At which pressure does the volume per atom of Ni2Pd (P6_3/mmc) reach 11.798 Å³, within 0.030 Å³? Calculations with PBEsol in VASP 6.6.1 answer this. Runs are possible only at 0, 2.5, 5 and 7.5 GPa.

Starting at 0 GPa, the result is 12.146 Å³. With the value too high, the search moves toward 2.5 GPa because pressure lowers the volume per atom. That run gives 11.998 Å³. The last two runs give a linear estimate of about 5.9 GPa, so the next run is at 5 GPa, the nearest available setting. It gives 11.858 Å³. Continuing in the same direction to 7.5 GPa gives 11.728 Å³. Between 5 GPa and 7.5 GPa, two neighbouring settings, the result passes 11.798 Å³ without either run falling within the tolerance. The best available setting is 5 GPa, with 11.858 Å³, and a linear estimate puts the target at about 6.2 GPa.

The following table gives every run in order of execution.

\begin{tabular}{lr}
\hline
pressure (GPa) & volume per atom (Å³) \\
\hline
0 & 12.146 \\
2.5 & 11.998 \\
5 & 11.858 \\
7.5 & 11.728 \\
\hline
\end{tabular}